This search covers 9 crystals of space group P-43m. The target is a band gap of 0.832 eV, within 0.040 eV. We run PBEsol in CP2K for one candidate at a time. The structures used here come from an earlier relaxation with PBE, which is another method.

The table below lists the known mean atomic mass of each candidate.

\begin{tabular}{lr}
\hline
candidate & mean atomic mass (u) \\
\hline
Ge7C & 65.1 \\
AlB3P4 & 22.9 \\
Zr3HfS8 & 59.1 \\
SiGe4Sn3 & 84.3 \\
B4SbP3 & 32.2 \\
GeC7 & 19.6 \\
B4SbN3 & 25.9 \\
Al3BP4 & 27.0 \\
B4SbAs3 & 48.7 \\
\hline
\end{tabular}

We use a trend from earlier results. In crystals of space group P-43m, a higher mean atomic mass usually comes with a smaller band gap.

1. The first candidate is Al3BP4. The calculation gives 0.959 eV.
2. The value is above the target. So the next crystal should have a higher mean atomic mass. B4SbP3 has 32.2 u, and it gives 0.814 eV.

The search ends here, after two runs. This is the crystal we looked for.